At which pressure does the mean nearest-neighbour distance of HgTe (zinc blende) reach 2.8071 Å, within 0.0060 Å? We answer this with r2SCAN calculations in GPAW. For this question, the workflow performs runs at 0, 2, 4 and 8 GPa and at no intermediate setting.

The search begins at 8 GPa, with a result of 2.7167 Å. The current result is too low, and pressure usually brings the atoms closer together. The next run therefore uses 2 GPa and yields 2.8047 Å. That is within the tolerance, which ends the search after two runs.